Search for a target c-axis thermal expansion coefficient at 300 K among crystals that contain fluorine

I go through 8 crystals that contain fluorine one by one, calculating the c-axis thermal expansion coefficient at 300 K with PBEsol in Quantum ESPRESSO 7.5, until one is within 0.90 ×10⁻⁶/K of 13.23 ×10⁻⁶/K. Table of shear modulus for the candidates, taken from earlier calculations:

```
candidate       shear modulus (GPa)
AlF3 (R-3c)                    59.8
GaF3 (R-3c)                    45.2
KHF2 (I4/mcm)                  15.0
LiHF2 (R-3m)                   20.0
BaClF (P4/nmm)                 20.3
MgF2 (rutile)                  50.9
SrClF (P4/nmm)                 26.8
PbClF (P4/nmm)                 21.2
```

In earlier results for crystals that contain fluorine, shear moduli and c-axis thermal expansion coefficients at 300 K mostly move in opposite directions, a higher shear modulus with a smaller c-axis thermal expansion coefficient at 300 K. That guides which candidate I try. The first crystal I calculate is AlF3, with a c-axis thermal expansion coefficient at 300 K of 2.44 ×10⁻⁶/K. Too low. I switch to a lower shear modulus, choosing MgF2 at 50.9 GPa: 13.34 ×10⁻⁶/K. It matches 13.23 ×10⁻⁶/K within the tolerance, so this is the crystal I wanted.